The density of VMoN2 (P4/mmm) should come to 8.12 g/cm³ (tolerance 0.01 g/cm³). The pressure is varied, and each setting is calculated with LDA in VASP 6.6.1. Runs can be done only at 0, 3, 6 and 9 GPa.

The first setting tried is 0 GPa, which gives 7.99 g/cm³. Pressure raises the density. With the value too low, that points to 3 GPa as the next setting. Result: 8.05 g/cm³. The last two runs, joined by a straight line, put the target near 6.5 GPa. Next is 6 GPa, the nearest available, with 8.11 g/cm³. Close enough to 8.12 g/cm³. Stopped after three runs.